Search among crystals that contain selenium for a crystal with a given elastic constant C13

Which of 13 crystals that contain selenium has an elastic constant C13 of 34 GPa, within 1 GPa? I calculate the elastic constant C13 candidate by candidate with PBE+D3(BJ) in VASP 6.6.1. Known values of the formation energy, from earlier calculations, for each candidate:

| candidate | structure | formation energy (eV/atom) |
|---|---|---|
| Hf2Se3S | P3m1 | −1.43 |
| SnSe2 | CdI2 type | −0.37 |
| PtSe2 | CdI2 type | −0.38 |
| ReSeS | P-3m1 | −0.26 |
| WSeS | P-6m2 | −0.74 |
| ZrHfSe4 | P-3m1 | −1.34 |
| Mg2SiSe6S | R3 | −0.53 |
| Sb2Te2Se | R3m | −0.16 |
| WMoSe4 | P-6m2 | −0.62 |
| TiTaSe4 | P-6m2 | −0.90 |
| Zr3HfSe8 | P-3m1 | −1.34 |
| ScAsTe2Se | R3m | −0.73 |
| GaIn3Se2S2 | P3m1 | −0.53 |

Earlier results for crystals that contain selenium show that those with a higher formation energy mostly have a higher elastic constant C13. I use this to guide the choice of the next candidate.

I start with PtSe2. Its elastic constant C13 comes out as 43 GPa.

The last value is too high. I continue with ScAsTe2Se, whose formation energy of −0.73 eV/atom is lower, and get 34 GPa.

The result is close enough to 34 GPa, so this crystal is my answer.